At what biaxial strain in the (001) plane does the density of Sc4Al3N7 (Immm) come to 4.07 g/cm³, within 0.02 g/cm³? This is answered by calculations with MACE-MPA-0, carried out in MACE 0.3.16. The settings covered by the runs are -2.4, -1.2, 0, +1.2 and +2.4 %. No other settings can be checked with this data.

The first setting tried is 0 %, and the result is 4.14 g/cm³. So far the value is too high. It is known that stretching a crystal usually lowers its density. This points to +1.2 % as the next setting, and the run there gives 4.06 g/cm³. The result is within the tolerance, so the search stops here.